This page tracks a search among 14 crystals of space group Cm. The goal is a minimum direct gap of 1.1 eV, give or take 0.1 eV. Candidates are calculated one by one with revTPSS in VASP. We did not relax the structures again here. They had already been relaxed with PBE. For all candidates, the mean atomic mass is known in advance:

```
candidate    mean atomic mass (u)
Al2GaInO6                    33.5
SiGe                         50.4
Pb3TeSeS                    143.4
Al2Ga3InP6                   47.0
K2Na3Ag3Se4                  65.6
Sc2SiGeO7                    27.5
MgGe2PbN4                    54.1
Si9Ge5                       44.0
Ga2Cd3SnO8                   51.7
Cd6Se5S                      91.8
YSc4B2N7                     27.7
Ga2In4As3P3                  76.4
Sc4InB2N7                    29.6
Cd5Te3Se2                   110.3
```

For crystals of space group Cm, earlier results link mean atomic mass and minimum direct gap. As the mean atomic mass rises, the minimum direct gap usually falls. The choice follows that link.

For Sc2SiGeO7, the first candidate, we get 4.7 eV. Since the value is too high, we look for a higher mean atomic mass. Pb3TeSeS has 143.4 u. It gives 0.6 eV. Too low. We move to a lower mean atomic mass and try Cd5Te3Se2 (110.3 u). The result is 0.6 eV. The result is below the target. The next candidate should have a lower mean atomic mass. We take Cd6Se5S, whose mean atomic mass is 91.8 u, and get 0.8 eV. A straight line through the last two results puts the target at a mean atomic mass of about 64.1 u. Of the remaining candidates, K2Na3Ag3Se4 comes nearest (65.6 u). It gives 1.1 eV. With 1.1 eV, K2Na3Ag3Se4 is close enough to 1.1 eV. We stop here after five runs.